**How the biaxial strain in the (10-10) plane sets the density of WN (wurtzite)**

We want to find the biaxial strain in the (10-10) plane at which the density of WN (wurtzite) reaches 14.045 g/cm³, within 0.020 g/cm³. To answer this, we run PBEsol calculations in VASP. Calculations can be run only at the settings -2.4, -1.2, 0, +1.2 and +2.4 %.

We begin at 0 %, which gives 14.168 g/cm³. The result is too high. Physics helps with the next choice here: stretching a crystal usually lowers its density. Following this, we move to +1.2 %, which gives 14.043 g/cm³. That lies close enough to the target of 14.045 g/cm³, and the search is complete after two runs.